### Finding the biaxial strain in the (100) plane that sets the in-plane stress of In2Ni6BiSb (Pmm2)

Target: an in-plane stress of −2.059 GPa ± 0.200 GPa for In2Ni6BiSb (Pmm2). Setting varied: biaxial strain in the (100) plane. Method: r2SCAN in VASP 6.6.1. Runs are available only at -1, -0.5, +0.5 and +1 %.

A first calculation at +0.5 % yields 0.946 GPa.

The current value is too high, and more stretching needs more tensile stress. This points to −0.5 % as the next setting. It gives −1.116 GPa.

The last two results, joined by a straight line, point to about −0.96 %. We run the nearest available setting, −1 %, and obtain −2.010 GPa.

With −2.010 GPa at −1 %, the target of −2.059 GPa is reached after three runs.